A density of 3.49 g/cm³, within 0.20 g/cm³, is sought among 10 crystals with the rock-salt structure. For this purpose, the candidates are calculated individually with the unnamed code at the HSE06 level. The candidates are listed below together with their mean atomic masses, which are known in advance.

| candidate | mean atomic mass (u) |
|---|---|
| HgSe | 139.8 |
| NiS | 45.4 |
| CaO | 28.0 |
| ZrN | 52.6 |
| PbSe | 143.1 |
| SrO | 51.8 |
| GaTe | 98.7 |
| ZnS | 48.7 |
| TaC | 96.5 |
| InP | 72.9 |

Candidates were chosen with reference to earlier results for crystals with the rock-salt structure, which show that a higher mean atomic mass mostly goes with a higher density.

1. The search is started with HgSe, which gives 9.87 g/cm³.
2. Since the value is too high, the search moves to a lower mean atomic mass. For ZrN, with 52.6 u, 7.36 g/cm³ is obtained.
3. With the result above the target, CaO is selected next for its lower mean atomic mass of 28.0 u. This yields 3.37 g/cm³.

This crystal is thus the one sought, and no further candidates were calculated. In total, three runs were made.